Which of 10 crystals of space group P-42m has a maximum zone-centre phonon frequency without LO shift of 551 cm⁻¹, within 10 cm⁻¹? This is found by calculations with PBEsol in the unnamed code, one candidate at a time.

The mean nearest-neighbour distance of each candidate is known from earlier calculations. The values are listed below.

\begin{tabular}{lr}
\hline
candidate & mean nearest-neighbour distance (Å) \\
\hline
YAl2InN4 & 1.997 \\
Al2InAsN4 & 1.972 \\
InCuO & 1.995 \\
Sc2Ga5InN8 & 1.988 \\
CaAl2Te4 & 2.690 \\
InAgO & 2.124 \\
HfTi3O8 & 1.902 \\
LiTaCu2Se4 & 2.447 \\
InAuO & 2.088 \\
Si14SnPb & 2.398 \\
\hline
\end{tabular}

For crystals of space group P-42m, earlier results indicate that a larger mean nearest-neighbour distance mostly goes with a lower maximum zone-centre phonon frequency without LO shift. The candidates are chosen with this in mind. The first candidate is Sc2Ga5InN8. Its maximum zone-centre phonon frequency without LO shift comes out as 692 cm⁻¹. This is too high. So a crystal with a larger mean nearest-neighbour distance is taken next: InAgO, with 2.124 Å. It gives 547 cm⁻¹. The target of 551 cm⁻¹ is met by this crystal. The search stops here.